### Selection of crystals that contain cadmium with a given formation energy

Using LDA in CP2K, the formation energy of 10 crystals that contain cadmium is calculated one candidate at a time until one lies within 0.030 eV/atom of -1.689 eV/atom. Each candidate's mean atomic mass is known beforehand and is given here.

```
candidate     structure  mean atomic mass (u)
MnAlCdAgO4          I-4                  45.8
CdAgAsO4           Cmcm                  51.3
Zn5CdS6            P3m1                  52.6
AlCd               R-3m                  69.7
Cd4Te2SeS            Pm                 102.0
Zn2Cd4Se3S3        P3m1                  76.1
Cd2Sn2TeSe2S       Pmm2                  97.5
Cd4PbTe4Se          R3m                 124.6
Cd4SnTe2S3         I4mm                  92.0
ZnCdTe2           P-4m2                 108.2
```

Earlier results for crystals that contain cadmium show that those with a higher mean atomic mass mostly have a higher formation energy. This trend guides the choice of candidates.

1. The search begins with AlCd. Its formation energy is 0.115 eV/atom.
2. Being above the target, this calls for a lower mean atomic mass. CdAgAsO4, at 51.3 u, gives -1.085 eV/atom.
3. Above the target, the search moves to a lower mean atomic mass and takes MnAlCdAgO4 (45.8 u). This gives -1.681 eV/atom.

The crystal matches the target value -1.689 eV/atom within the tolerance, which ends the search.